# Which of the crystals that contain phosphorus reaches a target shear modulus

This brief searches 15 crystals that contain phosphorus for one whose shear modulus is 32 GPa, to within 2 GPa. Each candidate is calculated in turn with PET-OMat-S, using UPET 0.3.1.

Below, the formation energy of each candidate is given as found in earlier calculations.

```
candidate           formation energy (eV/atom)
Al5InAs3P3 (Cm)                        -0.4859
Ga8P3N5 (P3m1)                         -0.2621
Al5Sb2As2P (Cm)                        -0.3445
TaGaCd2P4 (Pmm2)                       -0.1282
Al3SbAsP (Imm2)                        -0.3731
In5AsP3N (Cm)                          -0.1095
AlGa3Sb2P6 (P1)                        -0.1708
Ti2AlPt2P (R3m)                        -0.8759
GaIn2SbAsP (Pc)                        -0.1519
CuAgP2Se2 (Pmc2_1)                     -0.0845
Al2AsP (P3m1)                          -0.5456
LiMgP (P-62m)                          -0.7179
GaInBiP (Pmm2)                         -0.0486
Al2Ga2PN3 (I-42m)                      -0.6582
Al2InP2N (I-4m2)                       -0.4784
```

For crystals that contain phosphorus, earlier results suggest that the formation energy and the shear modulus tend to move in opposite directions. Candidates with a higher formation energy are therefore expected to have a lower shear modulus.

For Al5Sb2As2P, the first candidate, the calculated shear modulus is 36 GPa. To bring the value down, the search moves to a higher formation energy. With -0.2621 eV/atom, Ga8P3N5 is chosen, and it gives 64 GPa. The rule of thumb did not hold for Ga8P3N5, whose result lies further from the target. The formation energy alone does not decide the outcome, and the search continues. Since the value is too high, we turn to GaInBiP, with a higher formation energy of -0.0486 eV/atom. The result is 16 GPa. A linear estimate based on the last two results points to a formation energy of about -0.1198 eV/atom, and TaGaCd2P4, the nearest remaining candidate at -0.1282 eV/atom, yields 18 GPa. To bring the value up, the search moves to a lower formation energy. With -0.1708 eV/atom, AlGa3Sb2P6 is chosen, and it gives 33 GPa. This crystal meets the target within the tolerance, which ends the search after five runs.